We search for the share of N replaced by C that brings the bulk modulus of Ta2N (P-31m) to 285 GPa. The tolerance is 1 GPa. All runs use PBEsol in the unnamed plane-wave code. The settings available for runs are 0, 33.3, 66.7 and 100 %, and no others.

A run at 33.3 % comes first. It gives 299 GPa. The value is above the target. The direction is not yet known, so a second run follows at 66.7 %. It gives 292 GPa.

The value moved toward the target but did not reach it. A run further on, at 100 %, gives 285 GPa. The tolerance is met, so the search ends. It took three runs in total.

The following table collects every run, in order of execution.

```
share replaced (%)  bulk modulus (GPa)
33.3                               299
66.7                               292
100                                285
```